**Selecting from crystals that contain hafnium by mean nearest-neighbour distance**

We are given 10 crystals that contain hafnium. We look for one whose mean nearest-neighbour distance equals 2.109 Å to within 0.020 Å. Each candidate is calculated separately with SevenNet-l3i5 in SevenNet.

The table below gives the known mean atomic mass of every candidate.

```
candidate   structure  mean atomic mass (u)
Ba2HfGeO6      P4/mmm                 62.18
Hf2NbAlN4       I-4m2                 66.61
ZrHfSiGe       Pmn2_1                 92.61
HfVSiC            R3m                 67.38
HfAg2PbSe4        I-4                114.66
ZrHf3N4          Imm2                 85.34
HfTiCd2O6          R3                 54.72
HfTiTaNbO8       Cmm2                 52.35
HfCrCN            R3m                 64.13
HfTiNb2O8          Cm                 45.01
```

For crystals that contain hafnium, earlier results link the mean atomic mass to the mean nearest-neighbour distance. A higher mean atomic mass mostly comes with a larger mean nearest-neighbour distance. The search follows this trend. We start with HfAg2PbSe4. The calculation gives 2.631 Å. That value is too high. A lower mean atomic mass should help, so we try HfVSiC (67.38 u). The result is 2.244 Å. A linear estimate from the last two results suggests a mean atomic mass of about 50.89 u. Among those left, HfTiTaNbO8 is nearest, at 52.35 u. Its result is 2.025 Å. We draw a straight line through the last two results. It reaches the target near a mean atomic mass of 58.11 u. The closest candidate left is HfTiCd2O6 (54.72 u), which gives 2.038 Å. The last result lies below the target. We pick Ba2HfGeO6, since its mean atomic mass of 62.18 u is higher. Its result is 2.167 Å. The results so far, together with the rule that guided the search, place the wanted crystal at a mean atomic mass between 54.72 u and 62.18 u. None of the untried candidates has a mean atomic mass in that range. The closest result was that of Ba2HfGeO6, at 2.167 Å. The search therefore ends here without a match.